# Density of Fe4CoNi3 (P4mm) as a function of biaxial strain in the (100) plane

At which biaxial strain in the (100) plane does Fe4CoNi3 (P4mm) reach a density of 7.971 g/cm³, within 0.020 g/cm³? This is determined by calculations with MEAM in LAMMPS 22 Jul 2025. The data set contains runs at 0, +1, +2 and +3 % and at no other settings.

The first run, at 0 %, gives 8.313 g/cm³. +1 % is chosen next. The value so far is too high, and stretching a crystal usually lowers its density. The run with +1 % gives 8.206 g/cm³. Fitting a straight line to the last two results puts the target near +3.2 %. The run at +3 %, the closest available setting, gives 7.983 g/cm³. This value meets the target within the tolerance, and the search is finished after three runs.